Finding the biaxial strain in the (0001) plane at which AlGaIn2O6 (R3) has the desired strain normal to the plane

The aim is to find the biaxial strain in the (0001) plane at which the strain normal to the plane of AlGaIn2O6 (R3) comes to -1.3 %, within 0.1 %. Calculations with PBE in VASP 6.6.1 are used for this. Runs can be carried out at the following settings only: -1.6, -0.8, +0.8 and +1.6 %.

A first run is made at -0.8 %. It gives 0.7 %.

It is known that a crystal that is stretched in a plane usually gets thinner across it. With the current value too high, this points to +1.6 % as the next setting, which gives -1.3 %. Since this is within the tolerance, the search is closed, having taken two runs in total.